Locating a desired band gap among crystals that contain zirconium

To find which of 16 crystals that contain zirconium has a band gap of 3.266 eV within 0.200 eV, I calculated the candidates one by one using Quantum ESPRESSO 7.5 at the PBE level. Earlier calculations provide the following values of the mean nearest-neighbour distance for the candidates.

```
candidate	structure	mean nearest-neighbour distance (Å)
Ba3SrZr4O12	Pm	2.2404
ZrSiO4	Cmmm	1.8667
Rb2ZrCl6	Fm-3m	2.7521
NaZr2BiO6	P4/mmm	2.2297
ZrSiO4	F-43m	1.6884
ZrMoSi4	P2	2.5783
Zr2SeN	P4/mmm	2.5480
Y3ZrB8	P6/mmm	2.1268
Zr2TiMoSi4	Pm	2.5347
Zr2CN	P4/mmm	2.3230
ZrTiO4	Pc	1.9225
BaZrSi3O9	P-6c2	1.7509
ZrSi2GeO8	P2/m	1.8471
SrCaZr2O6	Imm2	2.1656
ZrNi5	F-43m	2.4936
ZrHf2TiO8	I-42m	1.9802
```

For crystals that contain zirconium, earlier results indicate that the band gap is mostly smaller where the mean nearest-neighbour distance is larger. I chose the candidates accordingly.

A first calculation for SrCaZr2O6 gave 3.713 eV. To bring the value down, I chose Ba3SrZr4O12, whose mean nearest-neighbour distance is larger at 2.2404 Å. Its result was 3.344 eV. Its value matches the target of 3.266 eV within the tolerance, so this is the crystal I was looking for.